### Finding the biaxial strain in the (001) plane that gives Si2GeN4 (Imma) a chosen maximum zone-centre phonon frequency without LO shift

Which biaxial strain in the (001) plane gives Si2GeN4 (Imma) a maximum zone-centre phonon frequency without LO shift of 869.79 cm⁻¹, within 2.00 cm⁻¹? Runs with SevenNet-0 in SevenNet settle it. The search is limited to -0.8, 0, +0.8 and +1.6 %, as runs at other settings are not possible.

The first run, at 0 %, gives 895.91 cm⁻¹. That is too high, and one run does not show which way to go. A second run at +1.6 % gives 868.97 cm⁻¹. This is within the tolerance of the target, so the search ends. Between the runs, the target of 869.79 cm⁻¹ lies at about +1.551 %.